# Searching among crystals of space group I-42d for a target volume per atom

This search goes through 11 crystals of space group I-42d looking for a volume per atom of 33.744 Å³ (tolerance 0.500 Å³). Each candidate is calculated on its own, using SCAN in VASP 6.6.1. We already have the mean atomic mass for all candidates, listed here:

| candidate | mean atomic mass (u) |
|---|---|
| AgGaS2 | 60.4 |
| CaSiN2 | 24.0 |
| TlCuSe2 | 106.5 |
| MgHgS2 | 72.3 |
| CdSiAs2 | 72.6 |
| GaAgTe2 | 108.2 |
| CdGeAs2 | 83.7 |
| ZnSnSb2 | 106.9 |
| MgSiP2 | 28.6 |
| NaGaTe2 | 87.0 |
| MgHgTe2 | 120.0 |

The choice is guided by earlier results for crystals of space group I-42d, where a higher mean atomic mass mostly came with a larger volume per atom.

We started with MgHgS2. Its volume per atom comes out at 23.942 Å³. That falls short. Trying a higher mean atomic mass with MgHgTe2 (120.0 u) gives 33.842 Å³. That settles it: this is the crystal we were looking for.